# Co2P (antifluorite): choosing the biaxial strain in the (001) plane to reach a given mean nearest-neighbour distance

This section determines the biaxial strain in the (001) plane at which Co2P (antifluorite) has a mean nearest-neighbour distance of 2.2176 Å, to within 0.0020 Å, using PBEsol calculations in the unnamed plane-wave code. Only a fixed set of settings could be run, namely 0, +0.75, +1.5 and +2.25 %.

My first calculation was made at +1.5 % and gave 2.2224 Å. It is known that stretching a crystal usually moves its atoms apart. Because the current value was too high, this pointed to +0.75 % as the next setting, and the run there gave 2.2142 Å. This search found no suitable setting. For the neighbouring settings +0.75 % and +1.5 %, the results lie on either side of 2.2176 Å, each outside the tolerance. I take +0.75 %, at 2.2142 Å, as the closest, and linear interpolation suggests about +1.06 %.